### Finding the biaxial strain in the (001) plane at which Cu2Ag3Au3 (P-4m2) reaches a target in-plane stress

We determine at what biaxial strain in the (001) plane the in-plane stress of Cu2Ag3Au3 (P-4m2) comes to -1.61 GPa within a tolerance of 0.30 GPa. The calculations are carried out with MACE-MPA-0 in MACE. Runs are available at -3, -1.5, +1.5 and +3 % and at no other setting.

A first calculation at -3 % gives a value of -3.59 GPa. As the current result is too low and more stretching needs more tensile stress, the search continues on the side this indicates, with -1.5 %. That run gives -1.53 GPa. That is close enough to the target, so the search stops at this point, having taken two runs. If the runs are interpolated, the setting at which the value is exactly -1.61 GPa comes to about -1.56 %.